Out of 14 crystals that contain nitrogen, we look for one with a mean nearest-neighbour distance of 2.106 Å, within 0.030 Å, and compute the mean nearest-neighbour distance one candidate at a time with PBEsol in VASP. The table gives the mean atomic mass of each candidate, which we know from the start:

\begin{tabular}{lrr}
\hline
candidate & structure & mean atomic mass (u) \\
\hline
ZrTi2MoN4 & R3m & 42.37 \\
BaGe6N8 & Imm2 & 45.68 \\
HfZnN2 & P3m1 & 67.97 \\
Zr2HfN4 & I-42d & 59.57 \\
ScInN2 & I-42d & 46.95 \\
BaHfN2 & R3m & 85.96 \\
GaAl3N4 & P-43m & 25.84 \\
Sc3Si6N11 & P4bm & 22.87 \\
Ca2NF & P-3m1 & 28.29 \\
In5Sb3N2 & R3m & 96.74 \\
Hf3TiN2 & Amm2 & 101.89 \\
GaIn3N4 & P-43m & 58.78 \\
ZrHf2WN4 & P2/m & 86.01 \\
SnBN2Cl & I-4m2 & 38.60 \\
\hline
\end{tabular}

Among crystals that contain nitrogen, a higher mean atomic mass mostly goes with a larger mean nearest-neighbour distance, judging by earlier results. That guides our choice here.

The first candidate is In5Sb3N2, which gives 2.462 Å. That lands too high. We choose ScInN2, which has a lower mean atomic mass of 46.95 u, and get 2.110 Å. Here we find it: this is the crystal we are after.